Mn3Ga2InNi6 (P-3m1): biaxial strain in the (0001) plane needed for a given density

Looking for the biaxial strain in the (0001) plane that gives Mn3Ga2InNi6 (P-3m1) a density of 8.35 g/cm³ (within 0.02 g/cm³). Using PBE in the unnamed plane-wave code. The available settings are -2.4, -1.2, 0, +1.2 and +2.4 %. Nothing in between can be run.

At -1.2 % the value is 8.46 g/cm³.

0 % is next, because stretching a crystal usually lowers its density and the value so far is too high. It gives 8.35 g/cm³.

The result is within the tolerance. The search is finished after two runs.